Using PBE in GPAW, we look for the strain along [111] under uniaxial stress at which CdS (zinc blende) reaches a mean nearest-neighbour distance of 2.5653 Å, allowing a deviation of 0.0004 Å. We cannot choose the setting freely, because runs are possible only at -0.75, 0, +0.75 and +1.5 %.

A first calculation at 0 % yields 2.5617 Å. Our current result is too low. We know from physics that stretching a crystal usually moves its atoms apart. This points to +1.5 % as the next setting, and the calculation gives 2.5653 Å. With this value inside the tolerance, the search is complete after two runs.